Here is how I looked for the biaxial strain in the (001) plane that brings the mean nearest-neighbour distance of KTaO3 (cubic perovskite) to 2.1299 Å, within 0.0020 Å. All runs used PET-OMAD-S+D3(BJ) in UPET. The setup allows runs at -2, -1, 0, +1 and +2 %, but not at any other setting.

Starting at 0 %, the calculation gave 2.1465 Å. With the current value too high, and given that stretching a crystal usually moves its atoms apart, the sensible next step was -2 %. It produced 2.1141 Å. From a linear estimate through the last two runs, the target should be at about -1.0 %. At -1 %, the nearest available setting, the result was 2.1303 Å. This lands close enough to the target of 2.1299 Å, and the search ended after three runs.